This section searches 12 sheets that contain selenium for an energy above the bulk of 0.32 J/m², with a tolerance of 0.01 J/m². The calculations use PBE+D4 in CP2K and proceed candidate by candidate.

The layer spacing of each candidate has been calculated before. The table that follows reports these results.

| candidate | form | layer spacing (Å) |
|---|---|---|
| InSe | 2 layers | 8.37 |
| Bi2Te2Se | 2 layers | 10.02 |
| Bi2Sb2Te3Se3 | 2 layers | 9.90 |
| Bi2SbAsTe5Se | 2 layers | 9.95 |
| Bi2TeSe2 | 2 layers | 9.81 |
| GaSe | 2 layers | 7.94 |
| InSbSe3 | 2 layers | 9.28 |
| Sb2Te2Se | 2 layers | 10.13 |
| Bi4Te2Se3S | 2 layers | 9.76 |
| GaSbTeSe2 | 3 layers | 9.42 |
| BiSbTe2Se | 2 layers | 9.93 |
| Ga2TeSe | 3 layers | 8.13 |

Earlier work on sheets that contain selenium shows a common tendency. Those with the larger layer spacing mostly also have the higher energy above the bulk. The next candidate is chosen with this in mind. Starting with Bi2Sb2Te3Se3, we obtain 0.44 J/m². The value lies above the target. A smaller layer spacing is called for, and InSe, at 8.37 Å, gives 0.31 J/m². The result falls within the tolerance around the target. This crystal is therefore the one looked for, found after two runs.